### The band gap of crystals that contain tin: locating a crystal with a wanted value

Here it is shown how one of 10 crystals that contain tin can be found with a band gap within 0.100 eV of 0.675 eV. Each calculation is made with r2SCAN+rVV10 in VASP and covers a single candidate. Before these calculations, the crystal structures had been relaxed with PBEsol.

The mean atomic mass of each candidate is already known and is listed in the following table.

```
candidate          mean atomic mass (u)
Si4Ge7Sn (P3m1)                   61.62
GeSn3O8 (Immm)                    46.40
AgAuPdSn (Pm)                    132.49
SiGeSn2 (P3m1)                    84.53
Si4Ge4SnC (R3m)                   53.36
HfSi2SnO8 (Pmmm)                  40.11
SnSe2O6 (P2_1/c)                  41.41
SnO2 (fluorite)                   50.24
Ti2Ga2GeSn (P4mm)                 71.09
Hf3Sn3N8 (R-3m)                   71.69
```

From earlier results it is known that, for crystals that contain tin, the band gap is mostly smaller when the mean atomic mass is higher. This rule, which is limited to crystals that contain tin, is followed here.

1. A value of 0.000 eV is obtained for SiGeSn2, the first candidate.
2. This result is too low, so a crystal with a lower mean atomic mass is chosen next: Ti2Ga2GeSn, whose mean atomic mass is 71.09 u. It gives 0.000 eV.
3. The value is too low. The next candidate is therefore Si4Ge4SnC, whose mean atomic mass of 53.36 u is lower, and 0.000 eV is found for it.
4. The result lies below the target. For this reason HfSi2SnO8 is taken next, as its mean atomic mass is lower (40.11 u). A value of 2.623 eV is obtained.
5. A linear estimate from the last two results gives a mean atomic mass of about 49.95 u for the target. Among those left, SnO2 is nearest with 50.24 u. It gives 0.604 eV.

Since the result is close enough to the target, 0.675 eV, this crystal is taken as the answer.